# Screening of crystals of space group I4/mmm for a target density of states near the Fermi level

This search looked for a crystal among 12 crystals of space group I4/mmm with a density of states near the Fermi level of 0.232 states/eV per atom, within 0.030 states/eV per atom. The density of states near the Fermi level was computed one candidate at a time, with HSE06 in the unnamed plane-wave code. The atomic positions and cell shapes came from an earlier relaxation with r2SCAN.

The known mean atomic mass of the candidates is listed in the next table.

```json
[
  {"candidate": "YPd2Ge2", "mean atomic mass (u)": 89.40},
  {"candidate": "Al4CoNiRu2", "mean atomic mass (u)": 53.46},
  {"candidate": "Nb8Sn", "mean atomic mass (u)": 95.77},
  {"candidate": "Ca2CuCl2O2", "mean atomic mass (u)": 35.23},
  {"candidate": "TiAl4Cu", "mean atomic mass (u)": 36.56},
  {"candidate": "Hf2Mo", "mean atomic mass (u)": 150.98},
  {"candidate": "V2Mo", "mean atomic mass (u)": 65.94},
  {"candidate": "YC2", "mean atomic mass (u)": 37.64},
  {"candidate": "Ti2Mo", "mean atomic mass (u)": 63.89},
  {"candidate": "Al4CuW", "mean atomic mass (u)": 59.22},
  {"candidate": "Nb2Mo", "mean atomic mass (u)": 93.92},
  {"candidate": "Al4CuMo", "mean atomic mass (u)": 44.57}
]
```

For crystals of space group I4/mmm, earlier results had shown that a higher mean atomic mass mostly went with a higher density of states near the Fermi level. The next candidate was chosen with this in mind. The first calculation was for Nb8Sn, and the result was 0.874 states/eV per atom. To bring the value down, a candidate with a lower mean atomic mass was needed. The choice was YC2, at 37.64 u, and its result was 0.225 states/eV per atom. This matched the target of 0.232 states/eV per atom, and the search was stopped.